Which of 11 crystals of space group P-6m2 that contain sulfur has a minimum direct gap of 1.98 eV, within 0.08 eV? The minimum direct gap is calculated with HSE06@PBE in GPAW, one candidate at a time. Structural relaxation preceded these calculations and was carried out with rev-vdW-DF2. The mean atomic mass of each candidate is already known and is listed below.

| candidate | mean atomic mass (u) |
|---|---|
| W3MoS8 | 75.33 |
| MgCdS2 | 50.21 |
| Al2SeS | 41.25 |
| CdZnS2 | 60.48 |
| ZnGeSeS | 62.26 |
| ZnSnSeS | 73.78 |
| WMoS4 | 68.01 |
| GaBS2 | 36.16 |
| CdHgS2 | 94.28 |
| CdSnS2 | 73.81 |
| ZnPbS2 | 84.17 |

Among crystals of space group P-6m2 that contain sulfur, those with a higher mean atomic mass have mostly had a smaller minimum direct gap in earlier results, and the search uses this as a guide.

The first candidate is ZnPbS2, with a calculated minimum direct gap of 1.88 eV. The value lies below the target, so W3MoS8, whose mean atomic mass is lower at 75.33 u, is calculated next. It gives 2.03 eV. The target of 1.98 eV is met by W3MoS8, at 2.03 eV. The search took two runs.